Question: at which pressure does the mean nearest-neighbour distance of TiO2 (I4_1/amd) reach 1.9295 Å, within 0.0010 Å? Answered with PBE calculations in GPAW. Runs are limited to 0, 2.5, 5 and 7.5 GPa.

First run at 0 GPa: 1.9499 Å. Current value: too high. It is known that pressure usually brings the atoms closer together. This points to 2.5 GPa as the next setting, and it gives 1.9425 Å. Drawing a straight line through the last two results gives about 6.9 GPa. 7.5 GPa is the nearest setting and yields 1.9292 Å. That is near enough to 1.9295 Å, so the search ends after three runs.